## Adjustment of biaxial strain in the (010) plane to set the volume per atom of Na2Ga2Te3Se (Fmm2)

Target: a volume per atom of 26.527 Å³ for Na2Ga2Te3Se (Fmm2), to within 0.090 Å³. Variable: biaxial strain in the (010) plane. Calculations: PBEsol, VASP. Calculations are available only at -2.4, -1.2, 0, +1.2 and +2.4 %.

An initial calculation at +2.4 % gives 27.423 Å³. The result is too high. The next setting, +1.2 %, was taken on the side indicated by the fact that stretching a crystal usually gives it more volume. It gave 26.941 Å³. By a linear estimate from the two latest runs, the target lies at about +0.2 %. The run is made at 0 %, the nearest possible setting, and gives 26.480 Å³. This is within the tolerance of the target, and the search ends.